# Films that contain antimony: selection by surface energy

This entry seeks a crystal with a surface energy of 0.43 J/m², within 0.05 J/m², among 12 films that contain antimony. Each candidate is calculated in turn with PET-OMat-S, using UPET 0.3.1.

For each candidate, the mean nearest-neighbour distance has already been calculated. The values are as follows.

```
candidate	crystal structure	film	mean nearest-neighbour distance (Å)
GaPt2Sb(100)	Pmn2_1	7.6 Å	2.5372
OsSbSe(001)	P2_1/c	11.8 Å	2.4913
GaInSb2(11-20)	R3m	9.1 Å	2.7317
VFeSb(110)	half-Heusler	6.1 Å	2.4783
HfTiCo2Sb2(11-20)	R3m	4.2 Å	2.3479
AlNi2Sb(110)	Pmm2	9.6 Å	2.4416
Ge2Sb2Te5(010)	Cm	6.1 Å	2.7871
Y2Pt2BiSb(11-20)	R3m	7.1 Å	2.7994
Al3In2SbAs4(11-20)	R3m	6.4 Å	2.5240
MgSb2(010)	P2_1/m	4.0 Å	2.8093
GaSb(11-20)	wurtzite	8.6 Å	2.6704
LaSbTe(100)	P4/nmm	4.4 Å	3.0613
```

The choice is guided by earlier results for films that contain antimony, in which a larger mean nearest-neighbour distance is mostly accompanied by a lower surface energy.

The first candidate is Y2Pt2BiSb(11-20), with a surface energy of 1.03 J/m².

The value lies above the target, so LaSbTe(100), whose mean nearest-neighbour distance of 3.0613 Å is larger, is calculated next, giving 0.46 J/m².

As the value meets the target of 0.43 J/m² within the tolerance, the search ends with this crystal.